# Search over shear strain between [110] and [001] for a target maximum zone-centre phonon frequency without LO shift in BeSe (zinc blende)

At which shear strain between [110] and [001] does BeSe (zinc blende) reach a maximum zone-centre phonon frequency without LO shift of 519 cm⁻¹, to within 1 cm⁻¹? This is settled by PBEsol calculations run in VASP. Only 0, +1.5, +3 and +4.5 % are available as settings for the runs.

Starting point 0 % yields 509 cm⁻¹. With the starting run at the edge of the range and its value too low, all remaining candidates lie on one side. Result for +1.5 %: 514 cm⁻¹. A straight line through the last two runs reaches the target near +3.0 %. The nearest available setting is +3 %, which gives 519 cm⁻¹. That is within tolerance, so the search stops here.

The table below collects every run so far, in order of execution.

| strain (%) | max. phonon at Γ, no LO shift (cm⁻¹) |
|---|---|
| 0 | 509 |
| 1.5 | 514 |
| 3 | 519 |